Finding a crystal with the right effective electron mass among crystals that contain tin

Among 15 crystals that contain tin, we are looking for one with an effective electron mass of 0.326 mₑ, within 0.030 mₑ. We compute the effective electron mass for one crystal after another, using PBE in CP2K 2026.2.

Here is the band gap for each candidate, known from earlier calculations:

```
candidate    structure  band gap (eV)
SiGe2SnO8           P3           2.67
CaLa2SnO6       P2_1/c           3.75
Ca2HfSnO6         Amm2           2.90
BaCaHfSnO6         I-4           3.46
Ge5SnN8            I-4           1.01
MgAl2SnO6          R32           1.59
HfSi2SnO8         Imm2           2.48
BaSrSnPbO6         I-4           0.45
ZrSiSnO6            P2           3.49
Ca2SnPbO6         C2/m           0.78
Si2SnCO8            P3           2.54
KYSn2O6         P4/mmm           1.04
Cs4Sn3PbI12         Pm           2.09
HfGe2SnO8         Cmmm           1.27
MoSnO5              Pm           0.79
```

For crystals that contain tin, earlier results suggest that a larger band gap mostly goes with a larger effective electron mass. That tells us which candidate to try.

Starting with Cs4Sn3PbI12, the effective electron mass is 0.570 mₑ.

The result exceeds the target, so a smaller band gap is needed. KYSn2O6 has 1.04 eV and gives 0.188 mₑ.

From the last two results, a straight line says we need a band gap of roughly 1.42 eV. Among the remaining crystals, HfGe2SnO8 is nearest with 1.27 eV. Its result is 0.247 mₑ.

A straight line through the two latest results crosses the target at a band gap of about 1.58 eV. So we pick MgAl2SnO6, with 1.59 eV, and get 0.310 mₑ.

This is the one, so we stop the search here.